The task is to find the biaxial strain in its plane at which InSe (single layer) has a minimum direct gap of 1.473 eV, within 0.040 eV. Calculations with HSE06, run in VASP 6.6.1, provide the answer. The structures themselves come from an earlier relaxation with PBE. The available runs cover 0, +1.2, +2.4 and +4.8 % and nothing in between.

A first run at +2.4 % returns 1.843 eV. To see which way the value moves after a first result that is too high, we add a run at +1.2 % and obtain 2.057 eV.

A straight line through the last two runs reaches the target at about +4.5 %. The nearest available setting is +4.8 %, which gives 1.457 eV. This result falls inside the tolerance, and the search stops here.